At which pressure does the density of TiPtTe4 (P2/m) reach 8.205 g/cm³ within 0.040 g/cm³? Determined by calculations with PBE+D3(BJ) in VASP. Only the settings 0, 2, 4 and 6 GPa are available for runs.

The first run, at 6 GPa, gives 8.979 g/cm³.

It is known that pressure raises the density. With the value too high, this favours 2 GPa, which gives 8.494 g/cm³.

By a straight line through the last two runs, the target lies at about -0.4 GPa. Run at 0 GPa, the nearest available: 8.194 g/cm³.

The search is complete after three runs, as this result lies within tolerance.